This search looks for the shear strain between [001] and [110] that gives CdS (zinc blende) a minimum direct gap of 0.86 eV, allowing 0.01 eV. All runs are done in CP2K with LDA. The settings at which a run can be performed are 0, +2.25, +4.5 and +6.75 %, and no intermediate values are available.

At +6.75 %, the first calculation yields 0.70 eV. Because the starting setting lies at the edge of the range and its result is too low, the remaining settings all lie on one side. Of these, +2.25 % is run next and yields 0.81 eV.

A straight line through the two latest results gives about +0.2 %. The nearest setting that can be used is 0 %. It gives 0.86 eV. This is within the tolerance of the target, and the search stops after three runs.